**Pressure required for a target minimum direct gap in N (Pa-3)**

For N (Pa-3), the pressure that gives a minimum direct gap of 14.0 eV within 0.1 eV is determined with DD-r2SCANH, using VASP 6.6.1. The geometries used here were obtained from an earlier relaxation with HSE06+D3. Calculations can be carried out at 0, 1.5, 3 and 4.5 GPa and at no other settings.

A value of 14.9 eV results from the initial run at 0 GPa. The first run was made at one end of the available settings, and its value was too high. Only settings on one side remain, so 1.5 GPa was run next. It gave 14.0 eV. The tolerance is met, and the search is concluded after two runs.